# Setting the minimum direct gap of WMoSe4 (single layer) by adjustment of biaxial strain in its plane

For WMoSe4 (single layer), the biaxial strain in its plane is varied until the calculated minimum direct gap equals 1.266 eV within 0.010 eV. All runs use rSCAN in GPAW. Only the following settings can be evaluated: 0, +1, +2 and +3 %.

The search begins at 0 %, which gives 1.556 eV. The first run used the setting at one end of the available range, and its result was too high. Only settings on one side therefore remain, and the next run uses +1 %. It gives 1.459 eV.

Drawing a straight line through the two most recent results gives an estimate of about +3.0 %. At +3 %, the nearest setting available, the value is 1.273 eV. The result is close enough to the target, and the search stops after three runs.